For GaInAs2 (P3m1), we search for the biaxial strain in the (10-10) plane at which the volume per atom equals 26.3 Å³ within 0.1 Å³. All runs use PBEsol in VASP. Runs are possible at 0, +0.8, +1.6 and +2.4 %, and at no other setting.

The search begins at +0.8 %, which gives 25.7 Å³. We know that stretching a crystal usually gives it more volume. With the current value too low, this points to +2.4 %, which yields 26.3 Å³. That is close enough to the target 26.3 Å³, and the search ends. It takes two runs in total.